Selecting from crystals that contain arsenic by longitudinal speed of sound

Among 9 crystals that contain arsenic, we seek a longitudinal speed of sound of 4.85 km/s, allowing a deviation of 0.09 km/s. Calculations with AM05 in VASP proceed one candidate at a time. Each candidate comes with a known mean atomic mass, listed here.

```
candidate           mean atomic mass (u)
GaAs (zinc blende)                 72.32
Al3SbAs2 (I-4m2)                   58.76
AlGa2As3 (I-4m2)                   65.20
BAs (zinc blende)                  42.87
B4SbAs3 (P-43m)                    48.72
TiAs (rock salt)                   61.39
B4Sb3As (P-43m)                    60.43
Ca3Ag3AsP2 (P-62m)                 64.52
B2SbAs (P-4m2)                     54.58
```

The choice of the next candidate follows a trend seen in earlier results for crystals that contain arsenic: a higher mean atomic mass mostly comes with a lower longitudinal speed of sound. For Al3SbAs2, our first candidate, the calculation yields 5.33 km/s. Too high a value calls for a higher mean atomic mass. With 64.52 u, Ca3Ag3AsP2 fits, and its calculation yields 4.98 km/s. The last two results, joined by a straight line, point to a mean atomic mass of about 66.66 u. Of the candidates left, AlGa2As3 (65.20 u) comes closest, and its calculation returns 5.13 km/s. The result for AlGa2As3 moves away from the target, against the rule of thumb, so the mean atomic mass is not all that counts. We continue the search. Since the result exceeds the target, the next candidate has a higher mean atomic mass. We take GaAs (72.32 u) and find 4.87 km/s. The crystal therefore satisfies the condition, and the search stops here.